# Control of the volume per atom of ScAuGe (P6_3mc) by way of the pressure

The task is to determine the pressure that brings the volume per atom of ScAuGe (P6_3mc) to 17.443 Å³ ± 0.100 Å³, by calculations with TPSS in VASP 6.6.1. Calculations are available only at 0, 5, 10 and 15 GPa.

A first calculation at 0 GPa yields 18.635 Å³. The current result is too high, and pressure lowers the volume per atom. This points to 10 GPa as the next setting. The run there gives 17.211 Å³. The target lies between the results at 0 GPa and 10 GPa. The next run, at 5 GPa, gives 17.847 Å³. The search ends without a match. Settings 5 GPa and 10 GPa are neighbours, and their results bracket the target of 17.443 Å³. Neither is within the tolerance. The nearest result is 17.211 Å³, from 10 GPa. Linear interpolation places the target at about 8.2 GPa.

The following table summarises each run in turn, from first to last.

| pressure (GPa) | volume per atom (Å³) |
|---|---|
| 0 | 18.635 |
| 10 | 17.211 |
| 5 | 17.847 |